The volume per atom of ScAlN2 (P4/mmm) as a function of strain along [100] under uniaxial stress

The aim was to find the strain along [100] under uniaxial stress at which the volume per atom of ScAlN2 (P4/mmm) came to 10.47 Å³, within 0.01 Å³. The runs used RPBE in VASP 6.6.1. Only a fixed set of settings was available for the simulations: -2, -1, 0, +1 and +2 %.

The initial run was made at 0 % and gave 10.40 Å³.

With the current value too low, the search drew on a basic fact: stretching a crystal usually gives it more volume. Following it, the next run was made at +1 % and gave 10.47 Å³.

With that, the target of 10.47 Å³ was met, and the search stopped.